# Which pressure gives the wanted lattice parameter c for Si2CO6 (C222)

This search looks for the pressure that gives Si2CO6 (C222) a lattice parameter c of 5.200 Å. The tolerance is 0.003 Å. Each run uses MACE-MPA-0+D3(BJ) in MACE. Only 0, 2.5, 5 and 7.5 GPa can be used. Other settings are not available for runs.

First run: at 2.5 GPa, the value is 5.236 Å. So far the result is too high. Since pressure usually shortens the lattice parameters, the search moves to 7.5 GPa. That run gives 5.202 Å. This is within the tolerance. The search ends.